Target: an effective electron mass of 0.31 mₑ (tolerance 0.02 mₑ) among 11 crystals of space group R3m. I run PBE in VASP on one candidate after another.

For each candidate the minimum direct gap is already known from earlier calculations, as follows.

```
candidate    minimum direct gap (eV)
GaCuPCl                          1.3
Hg2Pb2SeS3                       0.8
SrCaNCl                          2.1
Al2Ga5As5P2                      0.7
CsLiBrCl                         4.2
ZrSi3O8                          4.5
Al2GaIn2N5                       0.7
MgZn4Se5                         1.3
NaAgBrCl                         2.3
YScGa2N4                         1.2
KNO3                             3.0
```

Among crystals of space group R3m, a larger minimum direct gap has mostly gone with a larger effective electron mass in earlier results, so I let the minimum direct gap guide my choice.

Run 1 is Al2GaIn2N5, giving 0.12 mₑ. The result is too low. Next is YScGa2N4, with a minimum direct gap of 1.2 eV, which is larger. It gives 0.32 mₑ. This is the crystal sought. Search finished after two runs.